A target maximum zone-centre phonon frequency without LO shift of 868.7 cm⁻¹, with a tolerance of 6.0 cm⁻¹, is set for TiSiO4 (Cmmm). The required biaxial strain in the (001) plane is located by calculations with LDA in VASP. Calculations can be carried out at -3, -1.5, 0, +1.5 and +3 % and at no other settings.

The first run, at −3 %, gives 935.0 cm⁻¹.
−1.5 % was chosen next and gave 900.5 cm⁻¹. It was selected because the first run, made at an extreme setting, gave a value that was too high, which leaves only the settings on one side.
A straight-line estimate through the last two points gives about −0.1 %. The nearest available setting is 0 %, and it yields 868.1 cm⁻¹.
The result is close enough to 868.7 cm⁻¹, so the search is ended. In total, three runs were made.

A complete list of the runs, in the order in which they were carried out, is given below.

```
strain (%)  max. phonon at Γ, no LO shift (cm⁻¹)
−3                                         935.0
−1.5                                       900.5
0                                          868.1
```